Calculations with SevenNet-l3i5 in SevenNet locate the pressure at which the density of CuSn (NiAs type) comes to 8.04 g/cm³, accepting a deviation of 0.03 g/cm³. We compute this quantity only at 0, 2, 4 and 6 GPa.

At 6 GPa, the calculation yields 8.39 g/cm³.

The value so far is too high. Since pressure raises the density, the next run uses 4 GPa, which gives 8.23 g/cm³.

The straight line through the two most recent points crosses the target at roughly 1.6 GPa. Running at 2 GPa, as close as the settings allow, gives 8.04 g/cm³.

With this value inside the tolerance around the target of 8.04 g/cm³, the search concludes.